# Progress on finding the biaxial strain in its plane that gives CdI2 (single layer) the wanted band gap

For CdI2 (single layer) we set out to find the biaxial strain in its plane at which its band gap reaches 2.44 eV, within 0.01 eV, by calculation with LDA in GPAW. Only the settings 0, +1, +2 and +3 % were available for runs, and no values between them have been computed.

The search opened with a run at +3 %, which gave 2.48 eV. Since the first result was too high and had come from a setting at the edge of the range, every remaining candidate lay on a single side of it. The search moved to +1 %, and this run gave 2.40 eV. From a linear estimate based on the last two runs we expected the target at about +2.0 %, so we ran at +2 %, the closest setting available, and obtained 2.45 eV. That is close enough to the target of 2.44 eV, and no further runs were needed.